Thickness of a film with (100) faces required for a target band gap in YSc2InN4 (I4/mmm)

For YSc2InN4 (I4/mmm), the thickness of a film with (100) faces that gives a band gap of 0.909 eV within 0.007 eV is determined with PBEsol, using VASP. Runs are possible only at the following settings: 4.6, 7, 9.3 and 11.6 Å.

At 7 Å, a value of 0.965 eV is obtained in the first run.

The value lies above the target. To establish the direction, a further run is made at 11.6 Å, which gives 0.896 eV.

The target is enclosed by the runs at 7 Å and 11.6 Å, so 9.3 Å is calculated next and gives 0.914 eV.

With this, 0.909 eV is reached within the tolerance, and no further setting is tried.